The aim is to find, among 11 crystals of space group R3m, one with a Young's modulus of 319.2 GPa, within 6.0 GPa. Candidates are calculated one at a time with MACE-MPA-0 in MACE. From earlier calculations, the volume per atom is known for every candidate:

| candidate | volume per atom (Å³) |
|---|---|
| AlInAs2 | 26.29 |
| MgZn4SeS4 | 21.54 |
| YVNi2Sn2 | 19.48 |
| YInS2 | 26.25 |
| GeSnC3 | 12.67 |
| ScInS2 | 22.88 |
| Al2GaIn4As7 | 26.93 |
| InAsO3 | 16.10 |
| TiV2Si2C5 | 11.51 |
| YSc3AlN5 | 11.54 |
| Li4MgRh2Pb | 16.07 |

For crystals of space group R3m, earlier results indicate that the Young's modulus is mostly lower where the volume per atom is larger, which informs the choice of candidate.

For the first candidate, AlInAs2, the result is 66.6 GPa. YSc3AlN5 follows, as its volume per atom of 11.54 Å³ is smaller and the last result was too low. The result is 321.2 GPa. With the target of 319.2 GPa met within the tolerance, this crystal is the one that was looked for.